10 crystals that contain aluminium are candidates. Target minimum direct gap: 1.127 eV, within 0.200 eV. Each is calculated in turn with rSCAN in VASP 6.6.1. Structures were relaxed beforehand with r2SCAN.

Mean atomic mass is known for all candidates and listed here:

```
candidate,mean atomic mass (u)
AlAgO2 (R-3m),42
AlGaIn6Te8 (Amm2),113
AlGaIn6S8 (Amm2),65
AlGaIn6Se8 (Amm2),89
Al2SiO5 (Cmcm),20
Al2SiO5 (Pnma),20
AlGa2As2P (Imm2),58
SrHfAl2O6 (P4/mmm),42
SrTiAl2O6 (R32),29
AlIn7N8 (Pm),59
```

Earlier results for crystals that contain aluminium show that those with a higher mean atomic mass mostly have a smaller minimum direct gap. This guides the choice.

Run 1 is AlGaIn6Te8, with minimum direct gap at 0.396 eV. The result is too low, so AlGaIn6S8 follows, its mean atomic mass lower at 65 u. Result 1.116 eV. It is within tolerance, so this is the crystal sought.